## Tuning the refractive index at 589 nm of ScN (zinc blende) by share of Sc replaced by Ga

Goal: find the share of Sc replaced by Ga at which ScN (zinc blende) has a refractive index at 589 nm of 2.893, within 0.030. We use PBEsol calculations in VASP. The data set covers 0, 25, 62.5, 75 and 100 % and no other settings.

Run 1 is at 62.5 %. The result is 2.802. This is below the target, and the direction is not yet known. The next run is at 0 % and gives 3.039. By a straight line through the last two points, the target lies at about 39 %. Nearest setting: 25 %. Result: 2.895. The target is met within the tolerance. The search ends after three runs.